**Refractive index at 589 nm of Ga2TeSeS (Cc) as a function of share of Ga replaced by Al**

The aim is to set the share of Ga replaced by Al so that Ga2TeSeS (Cc) reaches a refractive index at 589 nm of 2.88, to within 0.02. Calculations with MS-PBEl in VASP are used for this. The structures were relaxed beforehand with r2SCAN. Runs are only possible at 0, 25, 50, 75 and 100 %.

Run one, at 75 %, returns 2.67. This falls short of the target. One result alone does not show the direction, so the next run is at 50 %. It returns 2.75. Fit a straight line to the last two points. It meets the target at about 9 %. So the next run is at 0 %, the nearest setting, and gives 2.94. On a straight line through the last two results, the target lies at about 16 %. At 25 %, the nearest available setting, we get 2.89. That is close enough to 2.88. The search stops after four runs.